**Effective hole mass of LiSn2BiO6 (R3) as a function of pressure**

We want the pressure at which LiSn2BiO6 (R3) has an effective hole mass of 1.62 mₑ, to within 0.01 mₑ. The runs below use PBE in CP2K. Before these calculations, all structures had been relaxed with PBEsol. For this question, the choice is limited to 0, 2, 4, 6 and 8 GPa, since those are the only settings at which runs are possible.

The first run, at 0 GPa, gives 1.70 mₑ. Starting from an extreme setting, the first result was too high. Settings on that side are exhausted by definition, so we move inward to 2 GPa. The result there is 1.62 mₑ. This falls inside the tolerance, so no further runs are needed. In total the search took two runs.